**Which of the crystals that contain niobium comes closest to the wanted formation energy**

The question here is which of 13 crystals that contain niobium has a formation energy of -0.78 eV/atom, within 0.10 eV/atom, where the formation energy is calculated with r2SCAN in VASP one candidate at a time. From previous calculations we already know the mean nearest-neighbour distance of each candidate. These values are listed here.

```
candidate     structure  mean nearest-neighbour distance (Å)
Zr3NbN4          I4/mmm                                2.265
Hf3Nb5C2N6         Amm2                                2.199
Ta4Nb2O15            Cm                                1.930
TaNbGe2           P-6m2                                2.548
LuNbO4         I4_1/amd                                1.907
NbVSi2             R-3m                                2.470
Nb3Co3Si2Ge         P-6                                2.446
BaCaZrNbO6         Amm2                                2.156
Ti2Nb3N5           R-3m                                2.153
Ta3Nb3Al2          Pmm2                                2.625
Hf2Ti2NbC5         Imm2                                2.215
Ba2LaNbCu2O8     P4/mmm                                2.145
NaNbO3              R-3                                1.982
```

Since earlier results for crystals that contain niobium show that those with a larger mean nearest-neighbour distance mostly have a higher formation energy, we let the mean nearest-neighbour distance guide which candidate comes next. Starting with LuNbO4, the formation energy is -3.35 eV/atom. Below target. A candidate with a larger mean nearest-neighbour distance is taken: Nb3Co3Si2Ge, mean nearest-neighbour distance = 2.446 Å, giving -0.53 eV/atom. The target lies below this value. The next crystal should have a smaller mean nearest-neighbour distance, and Zr3NbN4, at 2.265 Å, is chosen. Its result is -1.77 eV/atom. The search ends here without a match. Going by the results so far and the rule that guided the search, the crystal we are after should have a mean nearest-neighbour distance between 2.265 Å and 2.446 Å, but none of the candidates we have not yet tried falls in that range. The closest result came from Nb3Co3Si2Ge, at -0.53 eV/atom.